Tuning of HfCd4SnO8 (P2/m) toward a target minimum direct gap by means of the pressure

The pressure at which the minimum direct gap of HfCd4SnO8 (P2/m) reaches 1.59 eV, within 0.01 eV, is determined from calculations with r2SCAN in VASP 6.6.1. Runs can be carried out at 0, 2.5, 5 and 7.5 GPa and at no other settings.

The search is started at 0 GPa, which yields 1.53 eV. With the first run placed at the extreme setting and its value too low, all remaining candidates lay on one side. Of these, 5 GPa was calculated next and yielded 1.66 eV. A linear estimate from the last two runs places the target at about 2.3 GPa. The calculation is therefore performed at 2.5 GPa, the closest available setting, and yields 1.59 eV. The target value, 1.59 eV, is thus reached within the tolerance, and the search was stopped.

The calculations discussed in this section are collected below, listed in the order in which they were made.

```
pressure (GPa),minimum direct gap (eV)
0,1.53
5,1.66
2.5,1.59
```